The target is a formation energy of -0.16 eV/atom ± 0.01 eV/atom for AlIn3As4 (P-43m). The share of As replaced by Sb is varied and each setting is evaluated with MACE-MPA-0 in MACE. Calculations are available only at the following settings: 0, 25, 50, 75 and 100 %.

The first setting, 100 %, yields -0.13 eV/atom.
With the first result, obtained at the end of the range, exceeding the target, the remaining candidates all lie on one side. 75 % follows and yields -0.16 eV/atom.
This lies within the tolerance, and the search ends.